**Choosing the biaxial strain in the (001) plane for a set volume per atom in HfSiSn2O8 (Pmmm)**

This search looks for the biaxial strain in the (001) plane that gives HfSiSn2O8 (Pmmm) a volume per atom of 11.53 Å³ ± 0.04 Å³. The runs are made with SevenNet-0 in SevenNet. Runs are possible only at -2, -1, 0, +1 and +2 %.

At +1 %, the first calculation gives 11.69 Å³. So far the value is too high. It is known that stretching a crystal usually gives it more volume. This points to 0 % as the next setting. The result is 11.51 Å³. This meets the target of 11.53 Å³. The search took two runs. Interpolated between the runs, the setting for exactly 11.53 Å³ is about +0.11 %.